**ZrO2 (P2_1/c): finding the strain along [100] under uniaxial stress that gives the wanted volume per atom**

This report tracks a search: we vary the strain along [100] under uniaxial stress for ZrO2 (P2_1/c) until its volume per atom reaches 11.50 Å³ within 0.02 Å³, calculating with PET-OMAD-S in UPET 0.3.1. We restrict the search to -2.4, -1.2, 0, +1.2 and +2.4 %, since the setup allows runs at these settings only.

We begin with a run at +1.2 %, which gives 11.68 Å³. The last run leaves the value too high. It is known that stretching a crystal usually gives it more volume. Accordingly, the next run takes -1.2 %, giving 11.51 Å³. This falls within the tolerance, which completes the search in two runs.